### Search among crystals of two elements for a set electronic permittivity

Search among 12 crystals of two elements for an electronic permittivity of 3.120, tolerance 0.200. Method: LDA in VASP, one candidate per run.

Earlier calculations give the band gap of each candidate:

| candidate | structure | band gap (eV) |
|---|---|---|
| SnO2 | Fd-3m | 1.74 |
| LiF | rock salt | 9.70 |
| MgO | zinc blende | 3.71 |
| TiO2 | Pbcn | 2.62 |
| GaN | NiAs type | 1.22 |
| BN | zinc blende | 4.38 |
| CeO2 | rutile | 2.17 |
| Y2O3 | P-3m1 | 4.12 |
| TiO2 | P3_121 | 3.42 |
| HfO2 | P4_2/mnm | 3.87 |
| MgF2 | Pa-3 | 7.11 |
| Al2O3 | R-3c | 6.37 |

Guide for the choice: among crystals of two elements, a larger band gap has mostly come with a lower electronic permittivity in earlier results.

First candidate: BN. Its electronic permittivity is 4.561. Too high, so we look for a larger band gap. Al2O3 has 6.37 eV. It gives 3.219. This crystal fits the target 3.120. The search ends here, after two runs.